We want to find the share of H replaced by I at which the maximum zone-centre vibration frequency of LiH (rock salt) reaches 236.5 cm⁻¹, within 30.0 cm⁻¹. We answer this with calculations using PBEsol in Quantum ESPRESSO 7.5. Only the following settings are possible for the runs: 0, 25, 75 and 100 %.

At 0 %, the first run gives 1022.3 cm⁻¹. The search started at one end of the range, and the result was too high. That leaves only the settings on one side. I chose 25 % for the next run. The result was 606.3 cm⁻¹. We moved in the right direction but did not reach the target. So we continue to 75 %. The result is 337.8 cm⁻¹. From the last two runs, a straight line puts the target near 94 %. We use 100 %, which is nearest. This gives 172.0 cm⁻¹. The search ends without a match. The target is 236.5 cm⁻¹. The results for 75 % and 100 % lie on either side of it, but neither is close enough. The best is 100 %, which gave 172.0 cm⁻¹. Linear interpolation puts the target at about 90 %.

The next table shows every run in the order it was done.

| share replaced (%) | max. vibration at Γ (cm⁻¹) |
|---|---|
| 0 | 1022.3 |
| 25 | 606.3 |
| 75 | 337.8 |
| 100 | 172.0 |